The volume per atom of GeBi2Sb2Te7 (P3m1) as a function of biaxial strain in the (0001) plane

This section follows a search for the biaxial strain in the (0001) plane at which the volume per atom of GeBi2Sb2Te7 (P3m1) equals 33.0 Å³ within 0.1 Å³, using rev-vdW-DF2 in VASP 6.6.1. We cannot choose the setting freely, because runs are possible only at -3, -1.5, 0, +1.5 and +3 %.

We start at 0 % and obtain 32.5 Å³.

As stretching a crystal usually gives it more volume, and the present value is too low, the search moves towards +3 %. With this setting we obtain 33.3 Å³.

A linear estimate based on the last two runs places the target at roughly +1.9 %. At +1.5 %, the closest setting we can use, the result is 32.9 Å³.

This result is close enough to the target of 33.0 Å³, and the search stops after three runs.